### Screening crystals of space group P2/m that contain oxygen for a given volume per atom

Among 10 crystals of space group P2/m that contain oxygen, one with a volume per atom of 14.6 Å³, within 0.2 Å³, is sought. Calculations use MACE-MPA-0 in MACE, for one candidate at a time.

We already know the mean atomic mass of every candidate. The values are listed here.

| candidate | mean atomic mass (u) |
|---|---|
| Zr2HfGeO8 | 47 |
| InAg7O4 | 78 |
| GaInCd4O6 | 61 |
| Li4CoCuO4 | 21 |
| SrLi8CdB4O12 | 19 |
| Ti3NbO8 | 30 |
| Ca4SnPbO8 | 44 |
| CdCoPt2O4 | 78 |
| Zn2AuSbO4 | 64 |
| Ta3RhO8 | 64 |

In earlier results for crystals of space group P2/m that contain oxygen, the mean atomic mass and the volume per atom mostly rise together. A higher mean atomic mass thus points to a larger volume per atom. This guides the choice.

The search begins with SrLi8CdB4O12, which gives a volume per atom of 10.7 Å³.

Too low. The next candidate should have a higher mean atomic mass. Zr2HfGeO8, at 47 u, gives 10.9 Å³.

This lies below the target. We therefore try InAg7O4, whose mean atomic mass is higher, at 78 u. Its result is 19.0 Å³.

The last two results suggest, on a straight line, a mean atomic mass of about 61 u. So GaInCd4O6 comes next, with 61 u. It gives 13.6 Å³.

This is too low. So a crystal with a higher mean atomic mass is next: Zn2AuSbO4, with a mean atomic mass of 64 u. It gives 14.6 Å³.

The crystal matches the target within the tolerance. The search ends.